The strain along [001] under uniaxial stress at which GeO2 (rutile) reaches a given maximum zone-centre phonon frequency without LO shift

At what strain along [001] under uniaxial stress does the maximum zone-centre phonon frequency without LO shift of GeO2 (rutile) come to 835.9 cm⁻¹, within 0.5 cm⁻¹? This is answered by calculations with PBEsol, carried out in GPAW. The data set contains runs for -3, -2, -1 and 0 %, and for no other settings.

Starting at 0 %, the calculation gives 834.2 cm⁻¹. The first run used a setting at one end of the available range, and its value came out too low. Only settings on one side of it remain, so the next run uses -2 %. It gives 839.5 cm⁻¹. The last two runs define a straight line that meets the target at about -0.6 %. The nearest setting available is -1 %, where the calculation gives 836.8 cm⁻¹. The search stops here without a setting that fits. The neighbouring settings -1 % and 0 % give results on both sides of 835.9 cm⁻¹, but both are outside the tolerance. The closer of the two is -1 %, with 836.8 cm⁻¹. A straight line between them suggests about -0.7 % as the point where the target would be met.

Below, the runs described in this section are gathered in one table, kept in the order in which they were made.

| strain (%) | max. phonon at Γ, no LO shift (cm⁻¹) |
|---|---|
| 0 | 834.2 |
| -2 | 839.5 |
| -1 | 836.8 |